The search concerned 14 crystals that contain silicon. A density of 10.15 g/cm³, with a tolerance of 0.30 g/cm³, was to be found, and the candidates were calculated one at a time at the SevenNet-l3i5 level with SevenNet 0.13.0.

Known values of the mean atomic mass for the candidates are listed as follows.

```
candidate              mean atomic mass (u)
Si7Ge9 (P3m1)                          53.1
LaTaSiGeO8 (I-4m2)                     45.7
HfNiSi (half-Heusler)                  88.4
VRuSi (half-Heusler)                   60.0
Zr5HfTi4Si6 (Amm2)                     62.2
Si6SnC (R3m)                           37.4
Ti3SiO8 (C2)                           25.0
Zr2TiWSi4 (Pm)                         65.8
Co2Pt2Si3Ge (Pm)                       83.1
ZrSi2 (Cmcm)                           49.1
VSiGe (Fdd2)                           50.6
TiSiO4 (Pmma)                          23.3
SiSn (zinc blende)                     73.4
TiSi2SnO8 (P3m1)                       29.2
```

For crystals that contain silicon, it was found earlier that the density is mostly higher where the mean atomic mass is higher. This trend is used in selecting candidates.

1. VSiGe was calculated first, yielding a density of 6.09 g/cm³.
2. A result below the target was obtained, so Co2Pt2Si3Ge was selected, having a higher mean atomic mass of 83.1 u. The calculation gave 10.03 g/cm³.

This crystal meets the tolerance and is recorded as the result of the search, which required two runs.